This section looks at the volume per atom of Hf2SiC (Pmmn). We look for the pressure where it equals 15.494 Å³, within 0.050 Å³. All runs use PBE in the unnamed plane-wave code. Only the following settings are possible for the runs: 0, 3, 6 and 12 GPa.

The first result, at 0 GPa, is 15.806 Å³. The value so far is too high. We know that pressure lowers the volume per atom. So the next run used 6 GPa. It gave 15.225 Å³. A linear estimate from the last two runs gives about 3.2 GPa. The closest setting we have is 3 GPa. The run there gives 15.502 Å³. That is close enough to the target of 15.494 Å³. The search stops here.